### Screening of crystals of 5 elements for a given band gap

We looked for a band gap of 3.99 eV, within 0.10 eV, among 10 crystals of 5 elements. One candidate at a time was calculated with RPBE in GPAW. The calculations used structures that had previously been relaxed with PBE.

The table below gives the known mean atomic mass for each candidate.

| candidate | mean atomic mass (u) |
|---|---|
| ScAlInBiO6 (R3) | 49.17 |
| Ge4Sn2Te4SeS (Pm) | 95.78 |
| CsHf2AlS5O (Amm2) | 69.32 |
| Ba4Nb2AlFeO12 (Amm2) | 50.50 |
| BaSrHfTiO6 (Pmmm) | 54.73 |
| Li2Sc2SiGe3O12 (P1) | 27.09 |
| MnCu2SnSe2S2 (P-42_1m) | 65.35 |
| Al2GaInAs2N2 (Cmm2) | 52.05 |
| ZnAl2Ga2CdO8 (C2/m) | 35.66 |
| MnCdCu4Sn2S8 (Amm2) | 57.21 |

Among crystals of 5 elements, a higher mean atomic mass mostly goes with a smaller band gap, according to earlier results. We use this to guide the search.

The first calculation, for ScAlInBiO6, gave 3.09 eV. With the result below the target, we turned to ZnAl2Ga2CdO8, whose mean atomic mass of 35.66 u is lower. It yielded 1.71 eV. For ZnAl2Ga2CdO8, the result went in the wrong direction. The mean atomic mass alone therefore does not settle the outcome. To raise the result, the next candidate needed a lower mean atomic mass. Li2Sc2SiGe3O12, with 27.09 u, gave 4.03 eV. It is therefore the crystal that was looked for. The search required three runs.